Among 11 films with (10-10) faces, one with a surface energy of 0.411 J/m² within 0.100 J/m² is sought. PBE calculations in VASP treat one candidate at a time.

The table lists the mean nearest-neighbour distance of every candidate, taken from earlier calculations.

| candidate | crystal structure | film | mean nearest-neighbour distance (Å) |
|---|---|---|---|
| CaAgP(10-10) | P-62m | 18.3 Å | 2.73 |
| CdTe(10-10) | wurtzite | 16.2 Å | 2.83 |
| Ti2CN(10-10) | R-3m | 3.5 Å | 1.99 |
| ScAlN2(10-10) | R-3m | 5.3 Å | 1.91 |
| TaNbC2(10-10) | R-3m | 5.5 Å | 2.05 |
| Co2NiSi6(10-10) | P-3m1 | 9.8 Å | 2.30 |
| MgTe(10-10) | P6_3mc | 12.0 Å | 2.75 |
| InAgO2(10-10) | R-3m | 3.9 Å | 2.05 |
| GaAlN2(10-10) | R-3m | 5.1 Å | 1.83 |
| Ni2Pd(10-10) | CdI2 type | 9.1 Å | 2.46 |
| TiMoN2(10-10) | P-3m1 | 7.4 Å | 2.08 |

In earlier results for films with (10-10) faces, those whose mean nearest-neighbour distance is larger mostly have a lower surface energy. The selection follows this rule, restricted to films with (10-10) faces.

The first candidate is TiMoN2(10-10), with a surface energy of 1.964 J/m². Too high: the search moves to a larger mean nearest-neighbour distance, choosing CaAgP(10-10) (2.73 Å). The result is 0.947 J/m². This is too high, so a crystal with a larger mean nearest-neighbour distance is next: CdTe(10-10), with 2.83 Å. It gives 0.183 J/m². A linear estimate through the last two points gives a mean nearest-neighbour distance of about 2.80 Å, so MgTe(10-10), at 2.75 Å, is next. It yields 0.370 J/m². The value lies within the tolerance, so this crystal is the answer to the search.